Which of the crystals of space group P-42m reaches a wanted maximum zone-centre phonon frequency without LO shift

Here I try to find, out of 11 crystals of space group P-42m, one whose maximum zone-centre phonon frequency without LO shift is 312.0 cm⁻¹ within 20.0 cm⁻¹. Each candidate is calculated separately with PET-MAD-S 1.6 in UPET.

The table gives the bulk modulus of each candidate, taken from earlier calculations.

| candidate | bulk modulus (GPa) |
|---|---|
| Li6WSnS8 | 10.1 |
| B4Sb2AsP | 126.1 |
| Si14GeC | 95.7 |
| Ga4Sb2AsP | 58.2 |
| Tl5CuSe8 | 28.9 |
| Al4Sb2AsP | 60.2 |
| YAl2GaN4 | 171.9 |
| Cu2AuAsSe4 | 65.3 |
| Cu2AuAsTe4 | 53.0 |
| ScAlGa2N4 | 179.0 |
| ScAl5Ga2N8 | 189.7 |

In earlier results for crystals of space group P-42m, the maximum zone-centre phonon frequency without LO shift mostly rises with the bulk modulus, so a higher bulk modulus points to a higher maximum zone-centre phonon frequency without LO shift. I picked candidates on that basis. The first candidate is Al4Sb2AsP, with a maximum zone-centre phonon frequency without LO shift of 371.1 cm⁻¹. To bring the value down, I pick Cu2AuAsTe4, with a lower bulk modulus (53.0 GPa), and get 186.1 cm⁻¹. Too low, so next comes Ga4Sb2AsP with a higher bulk modulus of 58.2 GPa, giving 312.9 cm⁻¹. This is the crystal I was looking for.